Finding the pressure at which K2CdHgCl6 (P4/mmm) reaches a given density

At what pressure does the density of K2CdHgCl6 (P4/mmm) reach 3.60 g/cm³, to within 0.02 g/cm³? We answer this with calculations using PBEsol in GPAW 26.7.0. In this exercise the calculations can be carried out only at the settings 0, 1.5, 3 and 4.5 GPa, so the answer must be chosen from among these values.

A first calculation at 4.5 GPa yields 3.96 g/cm³. At this stage the value is too high. It is known that pressure raises the density, and so the setting 3 GPa should bring the value closer to the target. The run gives 3.85 g/cm³. A straight line through the last two runs reaches the target at about -0.4 GPa. The nearest available setting is 0 GPa, and it gives 3.59 g/cm³. The result lies within the tolerance, and the search for 3.60 g/cm³ is complete after three runs.